Which of the crystals of space group R3 reaches the wanted minimum optical phonon frequency?

We search 13 crystals of space group R3 for one with a minimum optical phonon frequency of 132 cm⁻¹, within 4 cm⁻¹, and calculate each candidate in turn with PBEsol in the unnamed code. For each candidate, we already know the mean nearest-neighbour distance from previous calculations. The table collects these values.

\begin{tabular}{lr}
\hline
candidate & mean nearest-neighbour distance (Å) \\
\hline
Si13C & 2.1894 \\
Si13Ge & 2.3540 \\
TaWMoN3 & 2.1794 \\
TaWMoAs3 & 2.5535 \\
Al4NiPt3 & 2.5074 \\
Mg2HfGeSe6 & 2.6000 \\
Ni3SO6 & 1.7867 \\
InNi2SbO6 & 2.0174 \\
TaWMoP3 & 2.4590 \\
Ga7As6P & 2.4171 \\
WMoN2 & 2.1594 \\
AlGaIn2Se6 & 2.5841 \\
Ce2CdSnO6 & 2.2519 \\
\hline
\end{tabular}

The choice of candidates follows earlier results for crystals of space group R3, in which those with a larger mean nearest-neighbour distance mostly show a lower minimum optical phonon frequency.

We start with Al4NiPt3, which gives 99 cm⁻¹. This is too low, so we move to a crystal with a smaller mean nearest-neighbour distance: Si13Ge, with 2.3540 Å. It gives 131 cm⁻¹. This is the crystal we look for, and no further candidates are needed.